# Locating a target electron mean free path at 300 K among crystals that contain platinum

Suppose we need a crystal with an electron mean free path at 300 K of 55 nm, within 2 nm, from a set of 11 crystals that contain platinum. Calculations with PBEsol in the unnamed plane-wave code are done for one candidate after another.

For each candidate the Fermi velocity is already known from earlier calculations. These values are collected below.

```
candidate   structure  mean Fermi velocity (×10⁵ m/s)
InPt3      Cu3Au type                             3.9
CoPtO2           R-3m                             6.3
CuPt2          I4/mmm                             3.5
Cu2Pt       CdI2 type                             8.4
PtIrW2           Pmm2                             5.5
Al2PtRu        P4/mmm                             7.8
PtMo             Pmma                             3.8
CuPt3            Cmmm                             5.0
GaAgPtRu        F-43m                             3.4
AgPt2Ru          P3m1                             3.2
NiPtMo2          Pmm2                             3.3
```

For crystals that contain platinum, a higher Fermi velocity mostly goes with a longer electron mean free path at 300 K, as earlier results show. We use this to choose among the candidates.

Starting with PtMo, we obtain 5 nm. Since the result is too low, we move to Al2PtRu, whose Fermi velocity of 7.8 ×10⁵ m/s is higher. Its result is 70 nm. A linear estimate from the last two results suggests a Fermi velocity near 6.9 ×10⁵ m/s. The closest remaining candidate is CoPtO2, at 6.3 ×10⁵ m/s, which yields 56 nm. This is the crystal we wanted, and the search ended after three runs.